**LiTi3O4 (Cmmm): setting the mean nearest-neighbour distance by pressure**

The question is which pressure brings the mean nearest-neighbour distance of LiTi3O4 (Cmmm) to 2.039 Å, within 0.003 Å. Calculations with PBE in the unnamed code answer it. Runs are possible only at 0, 5, 10, 15 and 20 GPa.

Run one is at 10 GPa. It gives 2.014 Å. So far the result is too low. Since pressure usually brings the atoms closer together, the next setting is 5 GPa. It gave 2.029 Å. A straight line through the last two runs reaches the target near 1.7 GPa. The nearest available setting is 0 GPa. It gives 2.044 Å. No available setting hits 2.039 Å within the tolerance. The target lies between the results for 0 GPa and 5 GPa. The closest is 0 GPa, with 2.044 Å. Interpolating linearly between 0 GPa and 5 GPa gives about 1.7 GPa.